The task was to set the pressure so that ZrOs2 (P6_3/mmc) had a volume per atom of 16.539 Å³, within 0.020 Å³. Calculations with r2SCAN in VASP answered it. The answer had to come from runs at 0, 1.5, 3 and 4.5 GPa. Those were the only settings allowed.

The first run was at 0 GPa. It gave 16.745 Å³. So far the result was too high. It is known that pressure lowers the volume per atom. That pointed to 3 GPa as the next setting. The run gave 16.572 Å³. That moved toward the target, but too little. We went further, to 4.5 GPa. It gave 16.489 Å³. The target of 16.539 Å³ fell between the results for 3 GPa and 4.5 GPa. These were neighbours among the settings. Neither came within the tolerance. The search found no setting. The nearest result was 16.572 Å³, for 3 GPa. A linear estimate put the target at about 3.6 GPa.